In this exercise we look among 11 crystals that contain bromine for one with a minimum direct gap of 0.7 eV, within 0.1 eV. The minimum direct gap is calculated for one candidate at a time with PBEsol in VASP 6.6.1.

The table below lists the formation energy of every candidate, taken from earlier calculations.

| candidate | formation energy (eV/atom) |
|---|---|
| Na3LiBr4 (P-43m) | -1.5941 |
| NaZnHBr2 (Pmmm) | -0.8205 |
| Cs2Ga2Br3Cl3 (Fmm2) | -1.3858 |
| RbKIBr (P4/mmm) | -1.7263 |
| CsBr (rock salt) | -1.9021 |
| Li4Br3Cl (Pm-3m) | -1.7131 |
| InSnBr3 (Pnma) | -0.8241 |
| In4BrCl3 (P4/mmm) | -0.7423 |
| CsBr (CsCl type) | -1.8964 |
| CsGeI2Br (Cm) | -1.0889 |
| CsBaBr3 (Pnma) | -2.2003 |

We can guide the search with a trend seen in earlier results for crystals that contain bromine: where the formation energy is higher, the minimum direct gap is mostly smaller.

We start with Cs2Ga2Br3Cl3, whose minimum direct gap comes out as 1.6 eV.

Because the value is above the target, we look for a higher formation energy and take InSnBr3 (-0.8241 eV/atom). Its result is 1.9 eV.

Against our expectation, the result for InSnBr3 moved away from the target, a reminder that the formation energy is only a rough guide. The search continues. Since we are above the target, the next candidate should have a higher formation energy. We choose In4BrCl3, whose formation energy is -0.7423 eV/atom, and get 0.7 eV.

That makes this crystal the one sought, and no further candidates need to be checked.